We look among 13 crystals that contain zirconium for one with a formation energy of -1.39 eV/atom, within 0.10 eV/atom. The formation energy is calculated with PBEsol in VASP 6.6.1, one candidate after another. The table below gives the mean atomic mass of each candidate, which is known beforehand.

| candidate | structure | mean atomic mass (u) |
|---|---|---|
| Zr3Hf3AlGe | R-3 | 113.59 |
| ZrTaNb4N6 | C2/m | 60.65 |
| ZrW2O8 | C2/m | 53.35 |
| Ca2ZrGeO6 | Amm2 | 34.00 |
| ZrHf2TiO8 | P-42m | 52.01 |
| SrCaZrSnO6 | P4/mmm | 43.36 |
| Zr2TlSbO6 | Amm2 | 60.46 |
| SrZrO3 | Pnma | 45.37 |
| ZrWO4 | Pc | 56.51 |
| ZrHf2TiO8 | I-4 | 52.01 |
| Zr3TiPd4Sn4 | P-43m | 101.84 |
| NaLaZr2O6 | Imm2 | 44.03 |
| ZrHfTi3N5 | Imm2 | 48.34 |

The search is guided by a trend seen in earlier results for crystals that contain zirconium, namely that those with a higher mean atomic mass mostly also have a higher formation energy.

The search opens with ZrWO4, which gives -2.60 eV/atom. To raise the value, the next candidate is Zr3TiPd4Sn4, with a higher mean atomic mass, namely 101.84 u. Its result is -0.78 eV/atom. We are above the target, so a crystal with a lower mean atomic mass comes next. For ZrTaNb4N6, with 60.65 u, the value is -1.34 eV/atom. This value lies within the tolerance of the target, so this crystal is the one we were looking for.